**Searching among films with (110) faces for a given electron affinity**

Calculations with MS2 in VASP are used to search 8 films with (110) faces for one whose electron affinity comes to 4.529 eV, allowing a deviation of 0.070 eV, with one candidate calculated at a time. Structural relaxation had been performed earlier with PBEsol, and the resulting crystal structures were used as they were. As a starting point, the table below collects the band gap of each candidate, as obtained in earlier calculations.

```json
[
  {"candidate": "SiS2(110)", "crystal structure": "I-42d", "film": "9.5 Å", "band gap (eV)": 2.79},
  {"candidate": "Cu5Cl3F2(110)", "crystal structure": "–", "film": "9 Å, F at the surface", "band gap (eV)": 0.74},
  {"candidate": "GePbSeS(110)", "crystal structure": "Pmn2_1", "film": "7.6 Å", "band gap (eV)": 0.74},
  {"candidate": "ZnSnP2(110)", "crystal structure": "I-42d", "film": "7.9 Å", "band gap (eV)": 0.82},
  {"candidate": "NaHO(110)", "crystal structure": "P2_1/m", "film": "9.4 Å", "band gap (eV)": 3.21},
  {"candidate": "Sc3AlInN5(110)", "crystal structure": "I4mm", "film": "6.7 Å", "band gap (eV)": 1.15},
  {"candidate": "BN(110)", "crystal structure": "zinc blende", "film": "5.1 Å", "band gap (eV)": 3.05},
  {"candidate": "RuS2(110)", "crystal structure": "Pa-3", "film": "7.9 Å", "band gap (eV)": 0.36}
]
```

Among films with (110) faces, a larger band gap has mostly gone together with a smaller electron affinity in earlier results, which provides a guide for the search.

1. For the first candidate, Cu5Cl3F2(110), the result is 4.006 eV.
2. Since this is too low, a crystal with a smaller band gap is taken next: RuS2(110), with a band gap of 0.36 eV, which gives 4.506 eV.

This is accordingly the crystal that the search set out to find.